At which biaxial strain in the (001) plane does the mean nearest-neighbour distance of VPbO3 (P4mm) come to 1.941 Å, within a tolerance of 0.001 Å? To answer this, a series of r2SCAN calculations was run in VASP. Calculations are available only at 0, +0.75, +1.5 and +2.25 %, so the answer can be given only in terms of these settings.

A first calculation at 0 % gives a value of 1.937 Å. It is established that stretching a crystal usually moves its atoms apart. As the value found up to this point is too low, the search continued at +1.5 %, where the calculation gave 1.944 Å. Drawing a straight line through the two most recent runs places the target at roughly +0.86 %, so the next run is made at the nearest available setting, +0.75 %, and gives 1.941 Å. This falls within the tolerance around the target of 1.941 Å, so the search closes after three runs.